**Finding the strain along [100] under uniaxial stress at which AlIn2Cu3O6 (C2/m) reaches a set mean nearest-neighbour distance**

Target: a mean nearest-neighbour distance of 1.910 Å for AlIn2Cu3O6 (C2/m), with a tolerance of 0.001 Å. The setting to vary is the strain along [100] under uniaxial stress, and the calculations use CHGNet 0.3.0 in the chgnet package. The settings available for the runs are -1, 0, +1 and +2 %, and no others.

Run one is at 0 %. It gives 1.914 Å.

The current value is too high. From physics, stretching a crystal usually moves its atoms apart. That points us to -1 %, and the run gives 1.908 Å.

Neither -1 % nor 0 % gives a result within the tolerance, although the target of 1.910 Å lies between them and they are neighbours. The better of the two is -1 % with 1.908 Å. A straight line through both results crosses the target near -0.7 %.